We ask which of 15 films with (0001) faces has a surface energy of 1.981 J/m², within 0.070 J/m². We compute the surface energy for one candidate at a time with LDA in VASP 6.6.1.

Previous calculations provide the mean nearest-neighbour distance for all candidates. The table below collects them.

\begin{tabular}{lrrr}
\hline
candidate & crystal structure & film & mean nearest-neighbour distance (Å) \\
\hline
In3Ni2(0001) & P-3m1 & 5.2 Å & 2.625 \\
TaSi(0001) & P6\_3/mmc & 9.8 Å & 2.448 \\
GaInO3(0001) & R-3 & 18.6 Å & 1.970 \\
Ag(0001) & P6\_3/mmc & 11.7 Å & 2.818 \\
WSi2(0001) & P6\_222 & 11.0 Å & 2.483 \\
MgSnO3(0001) & R-3 & 18.6 Å & 2.002 \\
Al2O3(0001) & R-3c & 12.9 Å & 1.805 \\
AlCoW(0001) & P3\_112 & 6.4 Å & 2.432 \\
Ge(0001) & hcp & 5.0 Å & 2.788 \\
LiHg3(0001) & P6\_3/mmc & 9.4 Å & 2.940 \\
Mg3Sn(0001) & P6\_3/mmc & 5.1 Å & 3.082 \\
Mn3Ga(0001) & P6\_3/mmc & 4.0 Å & 2.337 \\
Si3N4(0001) & P6\_3/m & 4.3 Å & 1.662 \\
LaCl3(0001) & P6\_3/m & 10.8 Å & 2.793 \\
Al3Ni2(0001) & P-3m1 & 9.8 Å & 2.379 \\
\hline
\end{tabular}

Previous results on films with (0001) faces indicate that the surface energy is mostly lower where the mean nearest-neighbour distance is larger. The search relies on this trend. The first candidate is WSi2(0001). Its surface energy comes out as 2.279 J/m². The value lies above the target, so we move to a larger mean nearest-neighbour distance. Ge(0001) has 2.788 Å and gives 0.406 J/m². The result is too low. We therefore pick a crystal with a smaller mean nearest-neighbour distance: In3Ni2(0001), at 2.625 Å. It gives 1.242 J/m². The search ends without a match. The results so far and the search rule place the wanted crystal at a mean nearest-neighbour distance between 2.483 Å and 2.625 Å. No untried candidate has a mean nearest-neighbour distance in that range. The closest result was that of WSi2(0001), at 2.279 J/m².